We search 13 point defects in crystals that contain molybdenum for one whose change in volume per atom equals -1.399 % within 0.200 %. Each candidate requires a calculation with rev-vdW-DF2, carried out in VASP 6.6.1. Values of the distance to the site's neighbours from earlier calculations are available for all candidates and are listed below.

| candidate | crystal structure | defect | mean distance to neighbours (Å) |
|---|---|---|---|
| NbMoSe3S | P3m1 | In-doped, cell of 36 atoms | 2.773 |
| NbMo3Se8 | P-6m2 | As-doped, cell of 36 atoms | 2.551 |
| TiMoTe2S2 | P-6m2 | 11.1% Bi | 2.749 |
| TaWMo2Se8 | P-6m2 | Hf-doped, cell of 36 atoms | 2.640 |
| WMo3Te6S2 | P-6m2 | Cl-doped, cell of 36 atoms | 2.585 |
| NbMoSe4 | P-6m2 | Bi-doped, cell of 24 atoms | 2.797 |
| MoSeS | P-6m2 | P-doped, +2% biaxial strain in the (0001) plane, cell of 24 atoms | 2.401 |
| TiMoSe4 | P-6m2 | V-doped, cell of 24 atoms | 2.509 |
| TiMoS4 | P-6m2 | Sc-doped, cell of 24 atoms | 2.521 |
| Mo2Se3S | P3m1 | Sb-doped, cell of 24 atoms | 2.765 |
| TaMoSe3S | P3m1 | As-doped, cell of 24 atoms | 2.557 |
| W2Mo2Te5Se3 | P3m1 | 6.67% As | 2.552 |
| WMoTe2Se2 | P3m1 | Ta-doped, cell of 24 atoms | 2.672 |

Earlier results for point defects in crystals that contain molybdenum show that those with a larger distance to the site's neighbours mostly have a larger change in volume per atom. This guides the choice of the next candidate.

1. Starting with As-doped NbMo3Se8, the change in volume per atom is found to be -0.738 %.
2. Since the value lies above the target, V-doped TiMoSe4 follows, with its smaller distance to the site's neighbours of 2.509 Å. It yields -0.580 %.
3. For V-doped TiMoSe4, the value moved away from the target, contrary to the rule of thumb. Evidently the distance to the site's neighbours does not decide the outcome alone, and the search goes on. Since the value lies above the target, P-doped MoSeS follows, with its smaller distance to the site's neighbours of 2.401 Å. It yields -1.522 %.

This agrees with the target of -1.399 % within the tolerance, which identifies the crystal sought after three runs.